We look for a crystal with an effective hole mass of 0.29 mₑ, give or take 0.03 mₑ, among 14 crystals with the wurtzite structure. Each candidate is calculated in turn with PBEsol in Quantum ESPRESSO.

From earlier calculations, the minimum direct gap of each candidate is already known. The values are listed below.

| candidate | minimum direct gap (eV) |
|---|---|
| MgTe | 2.392 |
| BAs | 2.138 |
| BeO | 7.523 |
| BeS | 5.020 |
| SiC | 3.856 |
| AlSb | 0.965 |
| BeSe | 3.995 |
| BP | 2.690 |
| BN | 8.208 |
| ZnS | 2.154 |
| LiBr | 4.827 |
| ZnO | 0.722 |
| LiI | 4.313 |
| MgO | 3.383 |

Among crystals with the wurtzite structure, a larger minimum direct gap mostly goes with a larger effective hole mass, according to earlier results. This guided which candidate to try next.

1. We start with BeO, which gives 1.03 mₑ.
2. To bring the value down, we take BAs, which has a smaller minimum direct gap (2.138 eV). This gives 0.30 mₑ.

This is within the tolerance of the target value, so this crystal is the one we wanted and no further candidates need to be checked.